**Searching over the strain along [001] under uniaxial stress to reach a target band gap for RbGeI2Br (Cm)**

We searched for the strain along [001] under uniaxial stress at which RbGeI2Br (Cm) had a band gap of 0.878 eV, allowing a deviation of 0.009 eV. All runs used PBEsol in GPAW 26.7.0. We could only run calculations at 0, +1.2, +2.4 and +3.6 %, so we limited the search to these settings.

The first run, at 0 %, gave 0.687 eV. We had started at one end of the range, and the result there was already too low. Because no setting lay further out on that side, the search could only continue in the other direction. The next run used +1.2 % and returned 0.740 eV.

A straight line through the last two runs reached the target at about +4.3 %. The nearest setting available was +3.6 %, which gave 0.875 eV. The value lay within the tolerance, and the search was complete after three runs.

The runs described so far are gathered in the following table, in the order in which they were done.

| strain (%) | band gap (eV) |
|---|---|
| 0 | 0.687 |
| 1.2 | 0.740 |
| 3.6 | 0.875 |